### Finding the biaxial strain in the (10-10) plane at which MgZn3O4 (P3m1) has the desired volume per atom

Calculations with PBE, run in VASP, are used to find the biaxial strain in the (10-10) plane that gives MgZn3O4 (P3m1) a volume per atom of 12.26 Å³ within 0.01 Å³. Calculations are possible at -2.25, -1.5, -0.75 and 0 % and at no other settings.

Starting at 0 %, the result is 12.35 Å³. It is known that stretching a crystal usually gives it more volume. With the current value too high, this points to -0.75 % as the next setting, which gives 12.26 Å³. Since this is within the tolerance, the search is closed, having taken two runs in total.